### Thickness of a film with (001) faces required for a target minimum direct gap in BaI2 (Pnma)

Task: find the thickness of a film with (001) faces at which the minimum direct gap of BaI2 (Pnma) reaches 3.71 eV, within 0.04 eV. Calculations with PBE in GPAW answer this. Runs are possible only at 5.4, 10.8, 16.3 and 21.7 Å.

Run 1 is at 21.7 Å: 3.56 eV. The opening run at the end of the available range fell short of the target. With one side excluded, 16.3 Å is tried next. It gives 3.70 eV. That meets the target within the tolerance. The search stops here after two runs.